The aim of this part is to find the strain along [111] under uniaxial stress at which the density of ScIn3 (Cu3Au type) reaches 7.416 g/cm³, to within 0.005 g/cm³, using PBEsol calculations in VASP. Only the settings -3.6, -2.4, -1.2 and 0 % were available for the runs.

A first run was made at 0 % and gave 7.312 g/cm³. Physics gives a clear hint here: stretching a crystal usually lowers its density. With the value too low, the next setting to try was -1.2 %, and it produced 7.349 g/cm³. The last two runs give a straight line that meets the target at roughly -3.4 %, and the run at the closest available setting, -3.6 %, gives 7.418 g/cm³. This is close enough to the target of 7.416 g/cm³, so the search ended after three runs.